At which biaxial strain in the (0001) plane does the maximum zone-centre phonon frequency without LO shift of W2Te2SeS (P3m1) reach 379.95 cm⁻¹, within 1.00 cm⁻¹? To answer this, we ran r2SCAN+D3(BJ) calculations in VASP. The available runs cover -3, -1.5, 0, +1.5 and +3 %, and nothing in between or beyond.

The search begins at 0 %, with a result of 395.48 cm⁻¹. Too high so far. To see which way the value moves, we add a run at +3 %, which gives 380.57 cm⁻¹. It is within the tolerance, so the search is done after two runs.